For ThAs (rock salt), the question was at which share of Th replaced by Sc its lattice parameter a would equal 5.68 Å, within 0.03 Å. It was answered with PET-MAD-S 1.6 calculations run in UPET. The settings open to the runs were limited to 0, 25, 50, 75 and 100 %.

The first calculation was done at 25 % and gave 5.92 Å. The value was above the target. With only one run the direction was unknown, so a second run followed at 50 %, giving 5.82 Å. The straight line through the two latest points met the target at about 85 %. At 75 %, the nearest available setting, the result was 5.69 Å. The result matched the target of 5.68 Å within the tolerance, and no further runs were made.